# Finding the biaxial strain in the (001) plane that gives Nb2NiWMo4 (P4/mmm) the wanted mean nearest-neighbour distance

Here the target is a mean nearest-neighbour distance of 2.7457 Å for Nb2NiWMo4 (P4/mmm), within 0.0010 Å, and the quantity we vary is the biaxial strain in the (001) plane. Calculations are done with PBE in the unnamed code. Keep in mind that calculations are available only at 0, +0.5, +1 and +1.5 %, so the answer has to be one of these settings.

A first run at +1.5 % gives 2.7539 Å. So far the result is too high. Recall that stretching a crystal usually moves its atoms apart. Following that, we try +0.5 % next and obtain 2.7427 Å. From the last two runs, a linear estimate gives roughly +0.77 %. The closest available choice is +1 %, where we find 2.7482 Å. Between +0.5 % and +1 % there is no further setting to try, and neither of them is within the tolerance of the target, which lies between their results. The best we can report is +1 %, giving 2.7482 Å. If we draw a straight line between the two results, it crosses 2.7457 Å near +0.77 %.

The following table gathers every run from the steps above, in the order they were made.

```
strain (%)  mean nearest-neighbour distance (Å)
1.5                                      2.7539
0.5                                      2.7427
1                                        2.7482
```